Which of the 9 crystals that contain zinc has a minimum direct gap of 0.48 eV, within 0.07 eV? We calculate the minimum direct gap of one candidate after another with LDA in CP2K. The geometries were taken from an earlier relaxation with HSE06, a method different from the one used here. For each candidate, the mean atomic mass is known in advance, as the following table shows.

| candidate | structure | mean atomic mass (u) |
|---|---|---|
| Zn3HgS4 | P3m1 | 66 |
| Y2ZnNiO6 | R-3 | 40 |
| Zn2HgS3 | P1 | 71 |
| Zn2HgSe3 | P1 | 95 |
| Zn2GaNO2 | Cmc2_1 | 41 |
| ZrZnN2 | P3m1 | 46 |
| ZnAlNO | Pca2_1 | 31 |
| Mg2ZnCdO4 | P3m1 | 36 |
| Zn4CdTeSe4 | Imm2 | 82 |

For crystals that contain zinc, earlier results indicate that the mean atomic mass and the minimum direct gap mostly move in opposite directions, with a higher mean atomic mass going with a smaller minimum direct gap. We let this guide the search.

1. We start with ZnAlNO and obtain a minimum direct gap of 2.23 eV.
2. The result is too high, so we pick Zn4CdTeSe4, which has a higher mean atomic mass of 82 u. Its calculation gives 0.44 eV.

Zn4CdTeSe4 meets the target of 0.48 eV with 0.44 eV, after two runs.